Selection of a crystal with a given minimum direct gap from films with (100) faces

The task is to find, among 16 films with (100) faces, one whose minimum direct gap equals 1.733 eV within 0.200 eV. Each candidate is calculated in turn with VASP at the r2SCAN level. Values of the mean nearest-neighbour distance are available for all candidates from earlier calculations. They are set out in the following table.

```
candidate        crystal structure    film  mean nearest-neighbour distance (Å)
Sc3InN4(100)                I4/mmm   6.8 Å                               2.2215
Zn2CdO3(100)                Cmc2_1  10.1 Å                               1.9645
HfSiO4(100)                P-42_1m   4.5 Å                               1.6820
CaLaAlO4(100)                 I4mm   7.4 Å                               2.0115
SrZnAsF(100)                P4/nmm   8.1 Å                               2.4333
HfSnO4(100)                   C2/m  10.5 Å                               2.0444
Al2InP3(100)                  Imm2   4.0 Å                               2.3206
CdCu2GeSe4(100)              I-42m   8.6 Å                               2.3605
AlIn2Sb3(100)                I-4m2   9.1 Å                               2.7511
Cd5Te4Se(100)                I-4m2   6.8 Å                               2.7439
ScTaO4(100)                  I-4m2   3.9 Å                               1.9362
Hf2N2O(100)                   C2/m  17.7 Å                               2.0894
Sc5InN6(100)                  C2/m   6.8 Å                               2.2237
Sr2HfSnO6(100)                I4/m  11.4 Å                               2.1177
ZrSeO(100)                  P4/nmm   5.5 Å                               2.3215
RbO(100)                      Immm  10.4 Å                               2.1500
```

In earlier results for films with (100) faces, the mean nearest-neighbour distance and the minimum direct gap mostly change in opposite directions: a larger mean nearest-neighbour distance is accompanied by a smaller minimum direct gap. The choice of candidates follows this trend.

The first crystal calculated is AlIn2Sb3(100), with a minimum direct gap of 1.076 eV. As the value lies below the target, Cd5Te4Se(100) is selected, having a smaller mean nearest-neighbour distance of 2.7439 Å. It gives 1.682 eV. The search is ended here, since this crystal is the one sought. It was found after two runs.